We want to find the pressure at which the minimum direct gap of Mg5ZnO6 (P31m) comes to 3.09 eV, to within 0.03 eV, using PBE calculations in FLEUR. Before these calculations, the structures had already been relaxed with PBEsol. The available settings are 0, 5, 10, 15 and 20 GPa, and any answer must come from this list.

The first run, at 0 GPa, gives 3.04 eV. The first run already used the setting at the end of the range, and its value came out too low. Only settings on one side remain, so the next run used 10 GPa, which gave 3.43 eV. We now know the target falls between 0 GPa and 10 GPa. The run at 5 GPa, inside that range, gives 3.17 eV. The target of 3.09 eV lies between the results for 0 GPa and 5 GPa, which are neighbouring settings, but neither result falls within the tolerance. The closest is 0 GPa, at 3.04 eV. A straight line between the two results reaches the target at about 1.9 GPa.